Finding the biaxial strain in the (100) plane that gives CsPbIBr2 (P4/mmm) a chosen minimum direct gap

This search concerns CsPbIBr2 (P4/mmm). We want its minimum direct gap to come to 2.14 eV, within 0.01 eV, by choosing the biaxial strain in the (100) plane. Each setting is calculated with G0W0@PBE in ABINIT. The structures used here come from an earlier relaxation with PBEsol. Only a fixed set of settings is available. These are -0.8, 0, +0.8 and +1.6 %.

We begin with 0 %. This gives 2.06 eV. Too low so far. A single run cannot show the direction. We therefore try −0.8 %, which gives 2.01 eV. The last two runs give a linear estimate of about +1.28 %. The nearest available setting is +1.6 %. There we get 2.14 eV. This value is close enough to the target. No further runs are needed.